**Volume per atom of SiC (wurtzite) as a function of strain along [0001] under uniaxial stress**

This section determines, by LDA calculations in CP2K, the strain along [0001] under uniaxial stress for which the volume per atom of SiC (wurtzite) is 9.997 Å³, within 0.006 Å³. The admissible settings for a run are limited to -1.5, -1, -0.5 and 0 %.

At 0 %, the first run yields 10.084 Å³. At this stage the result was too high. It is known that stretching a crystal usually gives it more volume. Accordingly, the search moved to -0.5 %, where the calculated value was 10.042 Å³. A linear estimate from the last two runs places the target near -1.04 %. The closest available setting is -1 %, which gives 10.000 Å³. This satisfies the tolerance. In total the search comprised three runs.